**Setting the mean nearest-neighbour distance of ZnSe (wurtzite) by varying the pressure**

Using PBE in GPAW, we search for the pressure at which the mean nearest-neighbour distance of ZnSe (wurtzite) equals 2.454 Å, give or take 0.001 Å. Since calculations could be done at 0, 0.5, 1 and 2 GPa only, the question must be answered among these values.

Starting at 0 GPa, we find 2.481 Å. 1 GPa is the next choice: the value is too high, and pressure usually brings the atoms closer together. It yields 2.468 Å. Fitting a straight line to the last two runs puts the target at about 2.08 GPa. We take 2 GPa, as close as we can get, and find 2.455 Å. The result is therefore acceptable and no further runs are needed.